# Searching crystals that contain antimony for a target maximum zone-centre phonon frequency without LO shift

The task is to find a crystal with a maximum zone-centre phonon frequency without LO shift of 771.6 cm⁻¹, within 30.0 cm⁻¹, among 14 crystals that contain antimony. Calculations run one by one with vdW-DF-cx in SIESTA 5.4.2.

Earlier calculations give the volume per atom for every candidate. These values are listed here.

| candidate | structure | volume per atom (Å³) |
|---|---|---|
| K3Sb | P6_3/mmc | 42.28 |
| GaBSbN | P-6m2 | 17.67 |
| Sb2Se3 | R-3m | 27.23 |
| AlCdSbSe | R3m | 29.20 |
| InBSbN | P-6m2 | 19.55 |
| MgCuSb | P6_3/mmc | 20.32 |
| TaSbO5 | Pmma | 14.20 |
| GaSb | wurtzite | 29.60 |
| InSb | zinc blende | 35.57 |
| AlInSbAs | Pmm2 | 29.09 |
| AlBSbN | P-6m2 | 16.51 |
| GaTlSb2 | P-4m2 | 33.61 |
| Sb2Te3 | R-3m | 32.74 |
| Na3Sb | P6_3/mmc | 29.93 |

Among crystals that contain antimony, a larger volume per atom mostly goes with a lower maximum zone-centre phonon frequency without LO shift. This is known from earlier results. The search uses it to pick candidates.

1. First: TaSbO5. Result: 944.3 cm⁻¹.
2. That is too high. Next comes a crystal with a larger volume per atom: GaBSbN, at 17.67 Å³. It gives 892.7 cm⁻¹.
3. A straight line through the last two results puts the target at a volume per atom of about 25.81 Å³. Sb2Se3 comes nearest among those left, at 27.23 Å³. It gives 208.1 cm⁻¹.
4. Linear estimate from the last two results: volume per atom of about 19.36 Å³. Nearest remaining candidate: InBSbN, 19.55 Å³. Result: 760.6 cm⁻¹.

This is the crystal the search was for. The search ends.